Which of 14 crystals that contain indium has a formation energy of -1.228 eV/atom, within 0.050 eV/atom? We calculate the formation energy for one candidate at a time, with PBEsol in Quantum ESPRESSO. Earlier calculations give the volume per atom of each candidate:

```
candidate          volume per atom (Å³)
In7P6N (Imm2)                     23.66
InPN2O (Cm)                       13.23
AlGa2In3N6 (P31m)                 13.19
AlIn2BAs4 (P3m1)                  23.10
InCuSn2O6 (R3)                    12.35
Ga2In2AsN3 (Pmm2)                 15.74
In4PN3 (P6_3mc)                   17.52
Mn2InSb (P-6m2)                   18.01
GaInP2N4O2 (P1)                   12.48
InTlN2 (Cm)                       16.36
Sc2Al2InN5 (C2/m)                 10.33
K2InAs (P6_3/mmc)                 31.43
ZnIn4CdS8 (F-43m)                 21.97
Sc2Al2InN5 (C2/c)                 10.38
```

In earlier results for crystals that contain indium, the formation energy mostly rises with the volume per atom, so a larger volume per atom points to a higher formation energy. This guides our choice. Starting with AlIn2BAs4, we get a formation energy of 0.042 eV/atom. That is too high, so the next crystal should have a smaller volume per atom: Sc2Al2InN5 (C2/m), with 10.33 Å³. It gives -1.245 eV/atom. This is the crystal we were looking for.